### Search of zirconium vacancies in crystals that contain nitrogen for a given defect formation energy

Target: a defect formation energy of 3.5 eV within 0.2 eV, among 13 zirconium vacancies in crystals that contain nitrogen. Each candidate is calculated in turn with r2SCAN in the unnamed code. The table lists the outward shift of the neighbours of each candidate, as obtained in earlier calculations.

| candidate | crystal structure | defect | mean outward shift of neighbours (Å) |
|---|---|---|---|
| ZrTi2N3 | I4/mmm | Zr vacancy, cell of 29 atoms | 0.081 |
| Zr5C3N2 | R-3m | Zr vacancy (site 2 of 3), cell of 39 atoms | 0.114 |
| Zr3HfN4 | C2/m | Zr vacancy (site 1 of 3), cell of 31 atoms | 0.088 |
| ZrN | I4/mmm | Zr vacancy, +1.6% biaxial strain in the (001) plane, cell of 31 atoms | 0.079 |
| Zr3Hf3N4O6 | Cm | Zr vacancy (site 3 of 3), cell of 31 atoms | 0.133 |
| Zr2HfTi3N6 | Cm | Zr vacancy (site 2 of 2), cell of 35 atoms | 0.043 |
| Zr4CN3 | C2/m | Zr vacancy (next to 2 C and 4 N), cell of 31 atoms | 0.105 |
| ZrNbN2 | P-6m2 | Zr vacancy, cell of 35 atoms | 0.068 |
| Zr3CN | R3c | Zr vacancy, cell of 29 atoms | 0.175 |
| ZrTiN2 | P4/mmm | Zr vacancy, cell of 31 atoms | 0.018 |
| ZrHfCN | P4/mmm | Zr vacancy, cell of 31 atoms | 0.079 |
| Zr2CN | P4/mmm | Zr vacancy (next to 4 C and 2 N), cell of 31 atoms | 0.097 |
| Zr3InN2 | P6_3/mmc | Zr vacancy (3-fold site), cell of 35 atoms | 0.081 |

In earlier results for zirconium vacancies in crystals that contain nitrogen, the defect formation energy is mostly higher where the outward shift of the neighbours is larger. Candidates are chosen accordingly. For the Zr vacancy in Zr3CN, the first candidate, the defect formation energy is 4.3 eV. This is too high, so a crystal with a smaller outward shift of the neighbours comes next: the Zr vacancy in Zr3Hf3N4O6, with 0.133 Å. It gives 13.5 eV. With the Zr vacancy in Zr3Hf3N4O6, the result moves away from the target despite its outward shift of the neighbours. The search proceeds. Since the value is too high, the search moves to a smaller outward shift of the neighbours: the Zr vacancy in ZrTiN2 (0.018 Å), giving 3.6 eV. The value falls inside the tolerance, so the search stops with this crystal.